Using VASP at the PBEsol level, we searched for the strain along [100] under uniaxial stress giving Ni3PtSi3Ge (Pm) a mean nearest-neighbour distance of 2.324 Å, within 0.001 Å. Only -3, -1.5, 0, +1.5 and +3 % can be used as settings for the runs.

A first calculation at 0 % yields 2.321 Å.

Stretching a crystal usually moves its atoms apart, as is well established. With the value too low, the search moves to +1.5 % and obtains 2.324 Å.

Close enough to 2.324 Å, so the search is complete.